The question here is which biaxial strain in the (0001) plane brings the mean nearest-neighbour distance of Ta3Nb3AlPt (R3) to 2.652 Å within 0.001 Å, and we address it with PET-OMAD-S in UPET. Because the runs could be performed only at 0, +0.75, +1.5 and +2.25 %, the search for the wanted value is restricted to these settings.

Starting at 0 %, the calculation returns 2.639 Å.

The value so far was too low. Because stretching a crystal usually moves its atoms apart, the next run used +1.5 %, which gave 2.648 Å.

A straight line through the last two runs reaches the target at about +2.17 %. The nearest available setting is +2.25 %, which gives 2.652 Å.

This meets the target of 2.652 Å within the tolerance, and the search stops.